Calculations in Quantum ESPRESSO with LDA give the ionisation energy of one candidate at a time. The search covers 13 films that contain phosphorus. The target is 5.58 eV, within 0.04 eV.

Below is the band gap of each candidate, taken from earlier calculations.

<table>
<tr><th>candidate</th><th>crystal structure</th><th>film</th><th>band gap (eV)</th></tr>
<tr><td>Ga2SbP(11-20)</td><td>–</td><td>8 Å, Sb at the surface</td><td>0.8</td></tr>
<tr><td>B2PN(11-20)</td><td>R3m</td><td>5.8 Å</td><td>1.0</td></tr>
<tr><td>AlP(10-10)</td><td>wurtzite</td><td>16.6 Å</td><td>1.7</td></tr>
<tr><td>Ga4BiSbP2(11-20)</td><td>–</td><td>8 Å, Bi at the surface</td><td>0.8</td></tr>
<tr><td>RuP4(001)</td><td>P-1</td><td>18.5 Å</td><td>0.3</td></tr>
<tr><td>Al5AsP4(11-20)</td><td>R3m</td><td>7.8 Å</td><td>1.2</td></tr>
<tr><td>AlIn4As2P3(11-20)</td><td>R3m</td><td>4.1 Å</td><td>1.6</td></tr>
<tr><td>LiZrSiP(100)</td><td>P4/nmm</td><td>3.5 Å</td><td>0.4</td></tr>
<tr><td>In2SbP(11-20)</td><td>P3m1</td><td>8.7 Å</td><td>1.1</td></tr>
<tr><td>AlGa4As3P2(11-20)</td><td>R3m</td><td>7.8 Å</td><td>1.0</td></tr>
<tr><td>In3As2P(100)</td><td>C2</td><td>12.6 Å</td><td>0.7</td></tr>
<tr><td>Al2PN(11-20)</td><td>P3m1</td><td>5.2 Å</td><td>1.3</td></tr>
<tr><td>Al2In3AsP4(11-20)</td><td>R3m</td><td>8.1 Å</td><td>1.2</td></tr>
</table>

The choice is guided by earlier results. In films that contain phosphorus, a larger band gap mostly comes with a higher ionisation energy. The first candidate is Al2PN(11-20). Its ionisation energy comes out at 5.53 eV. This falls short. A larger band gap should help, so AlIn4As2P3(11-20) is tried. Its band gap is 1.6 eV, its result 5.55 eV. Close enough. This is the crystal with a result near 5.58 eV, and no more candidates are needed.